Runs with SevenNet-l3i5 in SevenNet 0.13.0 are used to find the biaxial strain in the (001) plane at which the in-plane stress of ThO2 (fluorite) equals 4.4 GPa within 0.8 GPa. Calculations are available only at the following settings: -2, -1, +1 and +2 %.

The search begins at +2 %, with a result of 7.6 GPa.

The value so far is too high. Since more stretching needs more tensile stress, the next run moves to -1 %, which gives -4.1 GPa.

From the last two runs, a linear estimate gives about +1.2 %. The closest available setting, +1 %, yields 3.9 GPa.

The result is close enough to the target of 4.4 GPa, and the search stops here.